At what pressure does NaBiS2 (P4/mmm) reach a mean nearest-neighbour distance of 2.7321 Å, to within 0.0020 Å? Calculations with PW91 in GPAW 26.7.0 answer this. We can run calculations at 0, 1, 2, 3 and 4 GPa and at no other settings.

We start at 2 GPa, which gives 2.7531 Å. The value so far is too high. Since pressure usually brings the atoms closer together, the next run moves to 3 GPa, which gives 2.7425 Å. From a straight line through the last two runs, the target should lie near 4.0 GPa. A run at 4 GPa, the nearest setting on offer, gives 2.7324 Å. That is within the tolerance, and the search is complete.